Which strain along [1-100] under uniaxial stress gives FeCoSi4 (R-3m) a mean nearest-neighbour distance of 2.3142 Å, within 0.0003 Å? Runs with PBEsol in GPAW 26.7.0 settle it. Runs can be done only at -2.4, -1.2, 0, +1.2 and +2.4 %.

We start at 0 % and obtain 2.3125 Å. The current result is too low. Because stretching a crystal usually moves its atoms apart, the step goes to +1.2 %. It gives 2.3135 Å. A linear estimate based on the last two runs gives about +2.0 %. The closest setting available is +2.4 %, with 2.3142 Å. The result is close enough to 2.3142 Å, and the search ends here.